This search finds the biaxial strain in the (111) plane that gives CaF2 (fluorite) a band gap of 7.036 eV, within 0.010 eV. Each run is a PBE+D3 calculation in CP2K 2026.2. Only the settings -1, 0, +1 and +2 % can be computed.

At 0 %, the first run yields 7.165 eV.
One run cannot show the direction for a value above the target. A run at +2 % is added and gives 7.037 eV.
That result meets the target of 7.036 eV within the tolerance. The search stops after two runs.